Calculations with PBE in CP2K locate the pressure at which the mean nearest-neighbour distance of SnGeSiC (P3m1) comes to 2.1220 Å, accepting a deviation of 0.0040 Å. We compute this quantity only at 0, 4, 8, 12 and 16 GPa.

The first run, at 16 GPa, gives 2.0712 Å. The value so far is too low. Since pressure usually brings the atoms closer together, the next run uses 12 GPa, which gives 2.0996 Å. From a linear estimate, the target lies at about 8.8 GPa. The nearest setting we can use is 8 GPa, and it yields 2.1025 Å. Since the step points in the right direction but is too small, the next run is at 4 GPa. It yields 2.1213 Å. This result lies within the tolerance, and the search ends.

The following table collects every run in the order we carried it out.

```json
[
  {"pressure (GPa)": 16, "mean nearest-neighbour distance (Å)": 2.0712},
  {"pressure (GPa)": 12, "mean nearest-neighbour distance (Å)": 2.0996},
  {"pressure (GPa)": 8, "mean nearest-neighbour distance (Å)": 2.1025},
  {"pressure (GPa)": 4, "mean nearest-neighbour distance (Å)": 2.1213}
]
```